**Which biaxial strain in the (100) plane brings the volume per atom of Si2Ge3 (R3m) to its target value**

Using PBEsol in GPAW, we searched for the biaxial strain in the (100) plane that brings the volume per atom of Si2Ge3 (R3m) to 21.74 Å³, with a tolerance of 0.07 Å³. The set of settings we were able to run comprises -1.5, 0, +1.5 and +3 % and nothing else.

We began at +1.5 % and obtained 22.25 Å³. The value obtained so far was too high, and since stretching a crystal usually gives it more volume, the search moved to -1.5 %, which gave 21.24 Å³.

From a linear estimate based on the last two runs we expected the target at about 0.0 %, so we ran at 0 %, the closest setting available, and obtained 21.74 Å³. That is close enough to the target of 21.74 Å³, and no further runs were needed.